Among 13 crystals that contain oxygen, which one has an elastic constant C11 of 137 GPa to within 20 GPa? I find out by calculating candidates one by one with LDA, in SIESTA 5.4.2.

The following table collects the volumes per atom of the candidates, taken from earlier calculations.

| candidate | structure | volume per atom (Å³) |
|---|---|---|
| AlInO3 | R3m | 10.68 |
| WO3 | P6/mmm | 14.81 |
| ZrO2 | fluorite | 10.70 |
| Ba2GaSbO6 | P4/mmm | 12.99 |
| In3BiO6 | R3 | 13.42 |
| RbAlO2 | Fd-3m | 15.75 |
| SrAgO2 | P4/mmm | 14.14 |
| Sr2VAlO6 | Fm-3m | 10.60 |
| LiIn3O2 | R-3m | 18.79 |
| InSb2BrO4 | P4/mmm | 15.33 |
| TiSiO4 | F-43m | 20.23 |
| LiNbO3 | R3c | 10.24 |
| KTaO3 | cubic perovskite | 12.31 |

I choose candidates with the help of earlier results for crystals that contain oxygen: in these, the volume per atom and the elastic constant C11 mostly move in opposite directions, so a larger volume per atom points to a lower elastic constant C11.

1. AlInO3 comes first and gives 315 GPa.
2. To bring the value down I take SrAgO2, whose volume per atom of 14.14 Å³ is larger. It yields 324 GPa.
3. The result for SrAgO2 moved away from the target, against the rule of thumb, so volume per atom is not all that counts. I continue the search. Since the result lies above the target, I choose a candidate with a larger volume per atom. It is LiIn3O2 (18.79 Å³), and the result is 68 GPa.
4. The value falls short of the target. Next comes InSb2BrO4, with a smaller volume per atom of 15.33 Å³, and it gives 192 GPa.
5. The linear estimate through the last two points is a volume per atom of 16.86 Å³. The nearest candidate still open is RbAlO2, with 15.75 Å³. The result is 125 GPa.

So this is the crystal the search was meant to find.